Crystals with the spinel structure that contain oxygen screened for a target refractive index

Which of 11 crystals with the spinel structure that contain oxygen has a refractive index of 2.15, within 0.02? We calculate the refractive index for one candidate at a time. Each run uses PBE in VASP.

We start from known values. The table shows the minimum direct gap of each candidate, taken from earlier calculations.

| candidate | minimum direct gap (eV) |
|---|---|
| Na2MoO4 | 4.354 |
| ZnAl2O4 | 3.841 |
| Mg2TiO4 | 4.359 |
| CaBi2O4 | 1.801 |
| MgIn2O4 | 1.829 |
| CdAl2O4 | 2.674 |
| Mg2SnO4 | 1.905 |
| Mg2ZrO4 | 4.730 |
| Sc2CdO4 | 2.742 |
| Sc2ZnO4 | 2.961 |
| Mg2SiO4 | 4.783 |

Earlier data on crystals with the spinel structure that contain oxygen help here. In these, the refractive index is mostly lower where the minimum direct gap is larger. This tells us which candidate to try. First comes CaBi2O4. The calculated refractive index is 2.34. Too high. We move to a larger minimum direct gap and choose Sc2ZnO4 (2.961 eV). The result is 2.12. The last two results give a linear estimate. The target should lie at a minimum direct gap of about 2.803 eV. Among those left, Sc2CdO4 is closest at 2.742 eV. It yields 2.14. This crystal meets the tolerance. The search ends after three runs.